Among 11 crystals that contain hafnium, a crystal is sought with a Debye temperature of 317.66 K, within a tolerance of 10.00 K. The Debye temperature of each candidate is calculated in turn with PET-OMAD-S, using UPET 0.3.1. Earlier calculations provide the mean nearest-neighbour distance for every candidate, as given in the following table.

```
candidate,mean nearest-neighbour distance (Å)
Hf3Nb2Al3 (P6_3/mcm),2.7638
HfTa6NbC4 (Cm),2.1847
HfNiSn (half-Heusler),2.6165
HfGaNi2 (Heusler),2.6004
Hf2Ge (I4/mcm),2.7461
HfTi3N2 (Amm2),2.0896
HfWO4 (Pc),2.0371
HfTiWN3 (P3m1),2.1554
Hf2TiNb3N6 (P3m1),2.1795
HfTiRuN3 (P3m1),2.1392
ZrHfW2Mo2 (Imm2),2.8124
```

Earlier results for crystals that contain hafnium show that those with a larger mean nearest-neighbour distance mostly have a lower Debye temperature, and this guides the choice of candidates. The first candidate is Hf2TiNb3N6, for which the Debye temperature comes out as 583.48 K. The result lies above the target. A candidate with a larger mean nearest-neighbour distance is therefore selected, namely ZrHfW2Mo2, at 2.8124 Å, and its calculation yields 279.45 K. On a linear estimate, the target should be met at a mean nearest-neighbour distance near 2.7329 Å. Hf2Ge, with a mean nearest-neighbour distance of 2.7461 Å, is the nearest of the remaining crystals and gives 297.81 K. The last two results, joined by a straight line, point to a mean nearest-neighbour distance of about 2.6744 Å. This is best matched among the remaining candidates by HfNiSn (2.6165 Å), for which the value is 320.70 K. This identifies the crystal sought, and the search concludes after four runs.